Which of 12 crystals that contain chlorine gives a band gap of 1.5 eV? We accept results within 0.2 eV. Calculations use G0W0@LDA in ABINIT 10.8.3, one candidate at a time. The crystal structures were relaxed beforehand with r2SCAN.

The table below gives the known mean atomic mass of each candidate.

```
candidate,mean atomic mass (u)
CsGeCl3 (R3m),62.4
CaCl2 (rutile),37.0
InCl (rock salt),75.1
CsGeCl3 (cubic perovskite),62.4
SrCl2 (rutile),52.8
CsPbCl3 (cubic perovskite),89.3
CsGeBr2Cl (Cm),80.2
Ba2TlPCl2 (P-6m2),96.8
CsCdCl3 (cubic perovskite),70.3
CsGeBrCl2 (Cm),71.3
RbCl (rock salt),60.5
SrCl2 (Pnnm),52.8
```

For crystals that contain chlorine, earlier results link mean atomic mass and band gap. As the mean atomic mass rises, the band gap usually falls. The choice follows that link. For CsGeCl3 (R3m), the first candidate, we get 3.5 eV. Since the value is too high, we look for a higher mean atomic mass. InCl has 75.1 u. It gives 2.6 eV. A straight line through the last two results puts the target at a mean atomic mass of about 90.6 u. Of the remaining candidates, CsPbCl3 comes nearest (89.3 u). It gives 3.4 eV. The result for CsPbCl3 moved away from the target, against the rule of thumb. So the mean atomic mass is not all that matters. Since the value is too high, we look for a higher mean atomic mass. Ba2TlPCl2 has 96.8 u. It gives 1.4 eV. This is the crystal the search was after. It took four runs to find it.